Goal: among 11 crystals that contain magnesium, find one whose shear modulus is 16.6 GPa, allowing 2.0 GPa either way. We run MACE-MPA-0 in MACE for one candidate at a time. The table below lists the formation energy for each candidate, as found in earlier calculations.

| candidate | structure | formation energy (eV/atom) |
|---|---|---|
| Mg6ZnCdO8 | C2/m | −2.42 |
| Mg2Zn2CdS5 | Imm2 | −1.01 |
| Mg3TeSeS | Imm2 | −1.17 |
| MgZn4CdSe6 | C2 | −0.79 |
| BaMgSO | Cmcm | −2.22 |
| Mg3InB | Pm-3m | 0.17 |
| Mg3TeSe2 | Cmc2_1 | −1.14 |
| MgHg3S2O2 | P3m1 | −0.60 |
| Mg2ZnHgO4 | Amm2 | −1.81 |
| Mg4HfTiO8 | C2/m | −3.09 |
| MgZn2CdO4 | C2 | −1.73 |

In earlier results for crystals that contain magnesium, the crystals with a lower shear modulus were mostly the ones with a higher formation energy, so we use the formation energy to guide the search.

1. We start with MgZn2CdO4, which gives 26.9 GPa.
2. To bring the value down, we choose a crystal with a higher formation energy, namely Mg3TeSeS (−1.17 eV/atom). The result is 17.2 GPa.

The result falls inside the tolerance, so this crystal is the one we were after.